Which of 10 crystals that contain tellurium has an effective hole mass of 3.012 mₑ, within 0.030 mₑ? We calculate the effective hole mass one candidate at a time with GLLB-SC in GPAW. Structural relaxation was done separately, with PBE.

The table below lists the minimum direct gap for every candidate, taken from earlier calculations.

```
candidate      structure  minimum direct gap (eV)
MgCd2HgTe4            Cm                      1.3
Zn3TeSeS            P3m1                      0.8
Pb8Te3Se4S          P3m1                      1.8
Ge2TeS                Pm                      0.7
TiTl2CdTe4         I-42m                      2.1
BaMgTeSe             R3m                      3.6
Pb3TeSe2            Immm                      1.1
Mg3Zn3TeSe3S2       P31m                      2.9
Zn2CdHgTe4            Cm                      0.7
Li3TaTe4O12           P1                      5.0
```

Since earlier results for crystals that contain tellurium mostly pair a larger minimum direct gap with a larger effective hole mass, we choose candidates accordingly. We start with BaMgTeSe, which gives 0.498 mₑ. The result is below the target. Next is Li3TaTe4O12, with a larger minimum direct gap of 5.0 eV, giving 2.992 mₑ. With this result the crystal meets the target of 3.012 mₑ, and we stop after two runs.